**Ti2TaCrC4 (Cmmm): adjusting strain along [001] under uniaxial stress to reach a chosen volume per atom**

Goal: find the strain along [001] under uniaxial stress at which the volume per atom of Ti2TaCrC4 (Cmmm) reaches 10.15 Å³, within 0.01 Å³. We run PBE calculations in GPAW. The setup allows runs at -2, -1, 0, +1 and +2 % and at no other settings.

We start at 0 % and get 10.08 Å³.
The current value is too low. Because stretching a crystal usually gives it more volume, the search continues with +1 % and gets 10.14 Å³.
The value is close enough to 10.15 Å³, so the search closes after two runs.